# Search over biaxial strain in the (100) plane for a target density of Al5Rh2Ru3 (P4/mmm)

This search looks for the biaxial strain in the (100) plane that gives Al5Rh2Ru3 (P4/mmm) a density of 8.24 g/cm³, within 0.02 g/cm³. All runs use PBEsol in the unnamed code. The choice is limited to -2, -1, 0, +1 and +2 %. Runs at other settings are not possible.

First setting 0 %. The value comes out as 8.13 g/cm³. Current value: too low. Since stretching a crystal usually lowers its density, the search moves toward -2 %. The run at -2 % gives 8.31 g/cm³. The last two points on a straight line give about -1.2 % for the target. The run goes to -1 %, the nearest option, and gives 8.23 g/cm³. The value is within the tolerance. The target was 8.24 g/cm³. Runs made: three runs.

All runs are listed below in the order they were made.

| strain (%) | density (g/cm³) |
|---|---|
| 0 | 8.13 |
| -2 | 8.31 |
| -1 | 8.23 |